This section identifies which of 11 crystals of three elements reaches an effective electron mass of 0.225 mₑ to within 0.020 mₑ. Each candidate is calculated in turn with HSE06 in the unnamed code.

Earlier calculations give the band gap for every candidate, as listed in the following table.

```
candidate  structure  band gap (eV)
Ba4MgO5         I4/m          3.615
AgAsN2         I-42d          1.949
Cd2SeO         P-4m2          0.837
LiTaO3           R3c          5.414
BaNiO2          Cmcm          2.779
IrGeP         Pmn2_1          0.478
InAuS2         I-42d          0.382
MgCd3Se4       P-43m          1.977
HfCdN2      I4_1/amd          1.565
Ga6As5N         P31m          0.485
Ga3In5Sb8      I-4m2          0.317
```

Among crystals of three elements, a larger band gap mostly goes with a larger effective electron mass, according to earlier results. The search uses this trend.

The calculation begins with Ba4MgO5 and yields 0.652 mₑ.

Being above the target, the result calls for a smaller band gap. The next candidate, AgAsN2 at 1.949 eV, gives 0.230 mₑ.

It is the crystal that was looked for, and the search ends here.